The biaxial strain in the (0001) plane required for AlGaO3 (R-3) to have a band gap of 5.669 eV, within a tolerance of 0.030 eV, is found through a series of HSE06@PBE calculations in GPAW 26.7.0. A relaxation with PBE preceded these calculations and supplied the crystal structures. Calculations are available only at the settings -1.5, -0.75, 0, +0.75 and +1.5 %.

The first run, at 0 %, gives 5.466 eV. The result lies below the target. Since one run alone does not indicate the direction, a second run follows at -0.75 %, giving 5.609 eV.

Continuing in the same direction, the next run at -1.5 % gives 5.736 eV. Between the neighbouring settings -1.5 % and -0.75 % the result passes the target of 5.669 eV, yet neither value is within the tolerance. The best available approximation is -0.75 %, which gives 5.609 eV. Linear interpolation places the target at roughly -1.10 %.